The task is to pick, from 13 crystals that contain chlorine, a crystal whose volume per atom is 28.45 Å³, within 0.40 Å³. The volume per atom is computed with PET-OMAD-S+D3(BJ) in UPET 0.3.1, one candidate after another. As a guide, the mean atomic mass of all candidates is listed here.

```
candidate     structure  mean atomic mass (u)
YScCl6               R3                    43
Cu2BrCl           P-4m2                    61
BaCSNCl          P2_1/m                    46
ZnCl2          P4_2/nmc                    45
Na3BrCl2          P-3m1                    37
Mg4AsBr3Cl2       P-62m                    48
HfCl2F2            Cmmm                    57
Na2BrCl          P4/mmm                    40
Cs2Sn2Br3Cl3       P4mm                    85
Cs2AgSbCl6        Fm-3m                    71
Cs2SnPbCl6         P4/m                    80
Cs2NaInCl6        Fm-3m                    62
SiSnPb2Cl12          C2                    62
```

Earlier results show that, for crystals that contain chlorine, those with a higher mean atomic mass mostly have a larger volume per atom. The choice of candidates follows this.

The first candidate, Mg4AsBr3Cl2, gives 25.21 Å³.

Since the result is too low, I moved to a crystal with a higher mean atomic mass, namely Cu2BrCl (61 u), which gives 19.38 Å³.

Against the trend, Cu2BrCl ends up further from the target. That means the mean atomic mass does not account for everything. Since the result is too low, I moved to a crystal with a higher mean atomic mass, namely Cs2Sn2Br3Cl3 (85 u), which gives 34.42 Å³.

From a straight line through the two most recent results, the target should sit at a mean atomic mass of about 75 u. The best match left is Cs2AgSbCl6 at 71 u, giving 28.42 Å³.

With this result the crystal counts as a match for 28.45 Å³, and no further candidates need to be checked.